Sifting through films that contain gallium for a given ionisation energy

The search here runs through 9 films that contain gallium, looking for an ionisation energy of 4.513 eV within 0.040 eV. Each candidate is calculated in turn with PBE, using GPAW 26.7.0 with local orbitals. Before these calculations, the crystal structures had been relaxed with PBEsol.

For every candidate, the band gap is known from previous calculations:

```
candidate       crystal structure                     film  band gap (eV)
Al2GaInN4(010)                  –  12 Å, Ga at the surface          1.363
GaAlN2(11-20)                P3m1                    9.4 Å          2.369
GaTlTe2(101)               I4/mcm                   10.5 Å          0.502
GaCuSeS(010)                   Cc                    7.7 Å          1.318
GaCuSe2(110)                I-42d                    9.8 Å          1.109
Ga2SbP(10-10)                   –    8 Å, P at the surface          0.692
Ga2AsP(11-20)                 R3m                    3.9 Å          1.765
Al2GaAsP2(010)               Imm2                   17.6 Å          0.970
GaSb(10-10)                     –   8 Å, Sb at the surface          0.580
```

For films that contain gallium, earlier calculations suggest that the ionisation energy is mostly higher when the band gap is larger. The choice of candidates follows that trend.

1. The search starts with Al2GaInN4(010), which gives 5.532 eV.
2. Since the value is above the target, GaTlTe2(101) follows, its band gap of 0.502 eV being smaller. It returns 4.494 eV.

Done: GaTlTe2(101) gives 4.494 eV, which meets the target after two runs.